The question is which of 15 crystals that contain sulfur has a minimum direct gap of 3.801 eV, within 0.100 eV. The minimum direct gap is calculated for one candidate at a time with G0W0@PBE in ABINIT 10.8.3. For the structures themselves, a relaxation with PBE was done first, and these calculations start from it.

Each candidate's mean atomic mass is known beforehand and shown below.

<table>
<tr><th>candidate</th><th>structure</th><th>mean atomic mass (u)</th></tr>
<tr><td>Mg2TeS</td><td>P3m1</td><td>52.1</td></tr>
<tr><td>SiS2</td><td>I-42d</td><td>30.7</td></tr>
<tr><td>CaS</td><td>rock salt</td><td>36.1</td></tr>
<tr><td>SrS</td><td>rock salt</td><td>59.8</td></tr>
<tr><td>BeCd2SeS2</td><td>P3m1</td><td>62.8</td></tr>
<tr><td>MgZnS2</td><td>P-4m2</td><td>38.5</td></tr>
<tr><td>Zn2TeS</td><td>P-4m2</td><td>72.6</td></tr>
<tr><td>Y2Se2S</td><td>P-6m2</td><td>73.6</td></tr>
<tr><td>Ge2Se3S</td><td>C2</td><td>69.0</td></tr>
<tr><td>MgZnSeS</td><td>P3m1</td><td>50.2</td></tr>
<tr><td>LaBiS3</td><td>P3m1</td><td>88.8</td></tr>
<tr><td>Ag2S</td><td>Pn-3m</td><td>82.6</td></tr>
<tr><td>ZnS</td><td>wurtzite</td><td>48.7</td></tr>
<tr><td>TiPbSO2</td><td>P4mm</td><td>63.8</td></tr>
<tr><td>CaHfSO2</td><td>P4/mmm</td><td>56.5</td></tr>
</table>

Among crystals that contain sulfur, the earlier results show a trend: a higher mean atomic mass mostly comes with a smaller minimum direct gap. This tells us where to look.

The first candidate is TiPbSO2, with a minimum direct gap of 2.702 eV.

This is too low. Going to a lower mean atomic mass leads to ZnS, at 48.7 u, which gives 3.170 eV.

Since the result is too low, I moved to a crystal with a lower mean atomic mass, namely MgZnS2 (38.5 u), which gives 3.838 eV.

With this result the crystal counts as a match for 3.801 eV, and no further candidates need to be checked.